A target lattice parameter c of 14.000 Å, with a tolerance of 0.008 Å, is set for ZrNb3Al2C2 (P3m1). The required pressure is located by calculations with PBEsol in GPAW 26.7.0. Only the settings 0, 1.5, 3 and 6 GPa are available for runs.

The search is started at 0 GPa, where 14.043 Å is obtained. The value obtained so far is too high. Since pressure usually shortens the lattice parameters, 3 GPa was run next, and 13.963 Å was obtained. By linear estimate, the target should be reached at about 1.6 GPa. The next run is therefore made at 1.5 GPa, which gives 14.002 Å. This is within the tolerance, and the search ends after three runs.